Locating the biaxial strain in the (111) plane that yields a desired maximum zone-centre phonon frequency without LO shift for SrH2 (fluorite)

At which biaxial strain in the (111) plane does the maximum zone-centre phonon frequency without LO shift of SrH2 (fluorite) reach 881 cm⁻¹, within 2 cm⁻¹? We answer this with PBE calculations in VASP 6.6.1. Runs can be carried out only at -2.4, -1.2, 0, +1.2 and +2.4 %, with no intermediate settings.

The search begins at +1.2 %, with a result of 840 cm⁻¹. The value is too low. To learn which way to move, a second run at 0 % is made, giving 846 cm⁻¹. The step was too small, though correctly directed. The next run, at −1.2 %, gives 864 cm⁻¹. The last two results, joined by a straight line, meet the target at roughly −2.3 %. At −2.4 %, the nearest setting, the calculation yields 882 cm⁻¹. The search is complete after four runs, since this value matches the target within the tolerance.